This entry records a search for the share of Zr replaced by Ta at which ZrB2 (P6/mmm) has a Grüneisen parameter of 1.9, to within 0.1. All runs use PBEsol in VASP. Calculations could be carried out only at the following settings: 0, 33.3, 66.7 and 100 %.

At 66.7 %, the result was 1.6. As the value is too low and the direction is not yet known, a second point was calculated at 33.3 %. The result was 1.5. The last step went in the wrong direction. The next run was made on the other side, at 100 %, and gave 1.9. This result falls within the accepted tolerance around the target of 1.9. No further setting was tested.